The biaxial strain in the (001) plane is varied until the calculated volume per atom of AgGaS2 (I-42d) comes within 0.02 Å³ of 22.36 Å³. All runs use PBE in VASP 6.6.1. Runs are restricted to the settings 0, +1, +2 and +3 %.

The search begins at 0 %, where the result is 22.10 Å³. At this stage the result was too low. It is known that stretching a crystal usually gives it more volume. Accordingly, the search moved to +1 %, where the calculated value was 22.23 Å³.

A straight line through the last two runs reaches the target at about +2.0 %. The nearest available setting, +2 %, gives 22.35 Å³. As this is within the tolerance of the target value, no further runs were made. The search required three runs.